**Which share of N replaced by P gives InN (wurtzite) the wanted mean nearest-neighbour distance**

The target is a mean nearest-neighbour distance of 2.188 Å for InN (wurtzite), with a tolerance of 0.010 Å. The setting varied is share of N replaced by P. Each run is a PBEsol calculation in Quantum ESPRESSO. Runs are available only at 0, 25, 50, 87.5 and 100 %.

Starting at 50 % gives a value of 2.263 Å.

The result is too high. With only one point, the direction is unknown. A second run at 87.5 % gives 2.417 Å.

A straight line through the last two runs reaches the target at about 32 %. The nearest available setting is 25 %. It gives 2.210 Å.

The last change moved the value the right way. Going further, to 0 %, gives 2.152 Å.

The results for 0 % and 25 % lie on either side of 2.188 Å. These two settings are neighbours, so nothing lies between them. Neither is close enough. 25 % comes closest, with 2.210 Å. Interpolating in a straight line gives about 16 %.

The following table collects the runs discussed above, from first to last.

| share replaced (%) | mean nearest-neighbour distance (Å) |
|---|---|
| 50 | 2.263 |
| 87.5 | 2.417 |
| 25 | 2.210 |
| 0 | 2.152 |